**Finding the shear strain between [110] and [001] that gives Mo (bcc) a chosen mean nearest-neighbour distance**

Target: a mean nearest-neighbour distance of 2.671 Å ± 0.003 Å for Mo (bcc). Setting varied: shear strain between [110] and [001]. Method: r2SCAN, run in the unnamed code. Runs are possible only at the following settings: 0, +1.5, +3 and +4.5 %.

Starting at 0 %, the result is 2.728 Å. The value from the first run, taken at an end of the range, is too high. This leaves the settings on one side only, and +3 % comes next, giving 2.689 Å.

A straight line through the last two runs reaches the target at about +4.4 %. The nearest available setting is +4.5 %, which gives 2.670 Å. This lies within the tolerance of the target, so no further run is needed. Total: three runs.